Looking among 12 crystals of space group P2 for a minimum direct gap of 2.889 eV within 0.200 eV. Minimum direct gap is calculated for one candidate at a time, with LDA in GPAW. Structures were relaxed beforehand with PBEsol. Each candidate with its known mean atomic mass:

| candidate | mean atomic mass (u) |
|---|---|
| TiSiO4 | 23.32 |
| AuBiTe2O8 | 65.76 |
| HfSiSnO6 | 46.81 |
| GeSn3O8 | 46.40 |
| SnSiO4 | 35.13 |
| HfSiO4 | 45.10 |
| AuSbTe2O8 | 58.49 |
| ZrHfTi2O8 | 41.12 |
| MgZnW2O8 | 48.78 |
| Zn2TeSe | 84.33 |
| SiGeO4 | 27.45 |
| ZrHfSiO6 | 43.75 |

Among crystals of space group P2, a higher mean atomic mass has mostly gone with a smaller minimum direct gap in earlier results. The choice follows this.

1. AuBiTe2O8 first: 0.972 eV.
2. The value lies below the target, and a candidate with a lower mean atomic mass is taken: HfSiO4 (45.10 u), which gives 4.564 eV.
3. Linear estimate from the last two results: mean atomic mass about 54.73 u. Closest remaining is AuSbTe2O8, at 58.49 u, giving 0.647 eV.
4. The last two results, joined by a straight line, reach the target at a mean atomic mass of approximately 50.83 u. The next candidate is therefore MgZnW2O8 (48.78 u), giving 3.083 eV.

This crystal meets the target of 2.889 eV within tolerance. Search ends.